Among 10 crystals that contain silicon, we look for one with a density of 6.00 g/cm³ ± 0.20 g/cm³. Candidates are calculated one by one with PBE in GPAW 26.7.0.

Already known for every candidate is its mean atomic mass:

| candidate | structure | mean atomic mass (u) |
|---|---|---|
| ZrSiGe2O8 | Immm | 33 |
| Ca2Si3C | R32 | 29 |
| FeSi | NiAs type | 42 |
| TaNiIr2Si4 | Pm | 92 |
| MgSiO3 | R3c | 20 |
| SiGe2Sn | P-4m2 | 73 |
| Hf3Ti5Si8 | Pm | 62 |
| CoNi2Pt2Si4 | P3m1 | 75 |
| Y2Ru2SiGe | Pmn2_1 | 80 |
| Ag2HgSiTe4 | I-42m | 119 |

In earlier results for crystals that contain silicon, mean atomic masses and densities mostly rise together. A higher mean atomic mass thus suggests a higher density.

First candidate: CoNi2Pt2Si4, with 8.71 g/cm³. To lower the result, the next crystal has a lower mean atomic mass: FeSi, 42 u, giving 6.04 g/cm³. This is the crystal sought, and the search stops here after two runs.